**Searching crystals of space group Amm2 that contain germanium for a target transverse speed of sound**

Among 15 crystals of space group Amm2 that contain germanium, the crystal with a transverse speed of sound of 3.5 km/s, within 0.1 km/s, was searched for by calculating candidates individually with PET-OMAD-S in UPET.

The following table gives the known mean atomic mass of each candidate.

```
candidate    mean atomic mass (u)
W2SiGe3                    102.28
ZrWSi2Ge2                   79.42
Ti2TaPd3Ge3                 90.43
Si7Ge                       33.65
Ta2Si3Ge                    86.46
NbWSi3Ge                    72.27
WMoSi2Ge2                   80.20
Mo2Si3Ge                    58.13
NbWSi2Ge2                   79.70
ZrWSi3Ge                    71.99
La2SiGe                     94.63
Ti2Pd3WGe3                  90.75
W2Si3Ge                     87.43
Ti2Pd3MoGe3                 80.98
Ba2GeSn5                   117.60
```

The selection relied on a trend seen in earlier results for crystals of space group Amm2 that contain germanium, in which a higher mean atomic mass usually accompanies a lower transverse speed of sound. For the first candidate, Ti2Pd3MoGe3, the calculation gave 2.6 km/s. To raise the value, a candidate with a lower mean atomic mass was selected. Mo2Si3Ge, with 58.13 u, gave 4.6 km/s. Joining the last two results by a straight line gives a mean atomic mass of approximately 70.70 u for the target. The candidate nearest to this, ZrWSi3Ge (71.99 u), returned 3.5 km/s. As the value lies within the tolerance, this is the crystal sought, found after three runs.